The biaxial strain in the plane normal to [001] at which the volume per atom of GaSb (zinc blende) reaches 29.28 Å³, within 0.20 Å³, is determined from r2SCAN calculations performed with the unnamed plane-wave code. Runs could be performed at -2.16, -0.38, -0.13, 0 and +2.49 % only.

At 0 %, a value of 28.83 Å³ is obtained. +2.49 % was tried next, because the value so far was too low and stretching a crystal usually gives it more volume. It gave 29.63 Å³. No setting meets the tolerance. The neighbouring settings 0 % and +2.49 % give results either side of the target of 29.28 Å³, but neither lies close enough. The nearer is +2.49 %, with 29.63 Å³, and a straight line between the two results reaches 29.28 Å³ at about +1.40 %.